Which of 8 crystals that contain calcium has a bulk modulus of 58.6 GPa, within 2.0 GPa? To find out, we calculate the bulk modulus with MACE-MPA-0+D3(BJ) in MACE, one candidate at a time.

For each candidate, the mean nearest-neighbour distance is known from previous calculations. These values are collected here.

| candidate | mean nearest-neighbour distance (Å) |
|---|---|
| K3Ca2SbO6 (Fddd) | 2.25 |
| Ca6SiGeO2 (Fm-3m) | 2.55 |
| CaSn3Se3S (Pm-3m) | 2.96 |
| CaMg2Sb2 (P-3m1) | 2.91 |
| Ca3ZnO4 (Pm-3m) | 2.34 |
| CaMg2As2 (P-3m1) | 2.71 |
| SrCaO4 (C2/m) | 1.82 |
| CaMg2Bi2 (P-3m1) | 2.98 |

For crystals that contain calcium, earlier results show that the mean nearest-neighbour distance and the bulk modulus mostly move in opposite directions, so that a larger mean nearest-neighbour distance goes with a lower bulk modulus. We used this trend to pick the next candidate.

We begin the search with Ca3ZnO4 and obtain a bulk modulus of 123.6 GPa. That is too high. The next candidate should have a larger mean nearest-neighbour distance, so we choose CaMg2Bi2, with 2.98 Å, and obtain 39.9 GPa. The last two results define a straight line, which meets the target at a mean nearest-neighbour distance of about 2.84 Å. Of the remaining candidates, CaMg2Sb2 with 2.91 Å is nearest to this, and it gives 43.7 GPa. If the result changes linearly with the mean nearest-neighbour distance through the last two points, the target lies at about 2.64 Å. We therefore take CaMg2As2, whose mean nearest-neighbour distance of 2.71 Å is the closest left, and get 58.6 GPa. This crystal is therefore the one we set out to find, with 58.6 GPa as the target, and no further candidates needed checking.